The mean nearest-neighbour distance of BaSi2 (P4_332) was calculated with UPET at the PET-OMat-S level for several values of the thickness of a film with (001) faces, until a value of 2.684 Å was reached within 0.003 Å. Only the settings 5, 8.3, 11.7 and 15 Å could be sampled in the calculations.

A value of 2.721 Å resulted from the initial run at 15 Å.

The first run sat at the edge of the available settings and exceeded the target. The search therefore moved inward to 11.7 Å, where the result was 2.708 Å.

Since the previous change was insufficient though correct in direction, the next run was made further on, at 8.3 Å, yielding 2.685 Å.

Agreement within the tolerance was thereby reached after three runs, and the search was ended.